# Which of the crystals of space group P-3m1 has the wanted band gap

Which of 15 crystals of space group P-3m1 has a band gap of 1.768 eV, within 0.070 eV? We calculate the band gap one candidate at a time with PBE+D3 in CP2K.

The candidates and their known mean atomic masses:

| candidate | mean atomic mass (u) |
|---|---|
| CaMg2Sb2 | 66.4 |
| GaInS2 | 62.2 |
| Li2Mg2Pb2O5 | 50.6 |
| LiGaS2 | 35.2 |
| LuGa2InO6 | 52.5 |
| Sn2Se3S | 84.4 |
| LiGaSe2 | 58.7 |
| ZnCd5Se6 | 91.8 |
| BiTe | 168.3 |
| SrCd2As2 | 92.5 |
| MgAl2C2 | 20.5 |
| Li2GaInO4 | 32.8 |
| GeSnSe4 | 84.5 |
| Mg2CdN2 | 37.8 |
| Bi2Se | 165.6 |

We let earlier results guide the choice: for crystals of space group P-3m1, the band gap is mostly smaller where the mean atomic mass is higher.

CaMg2Sb2 comes first. Its band gap is 0.831 eV. Since the value is too low, we choose MgAl2C2, with a lower mean atomic mass of 20.5 u, and obtain 1.761 eV. With this the target 1.768 eV is reached, and this crystal is our answer. The search uses two runs.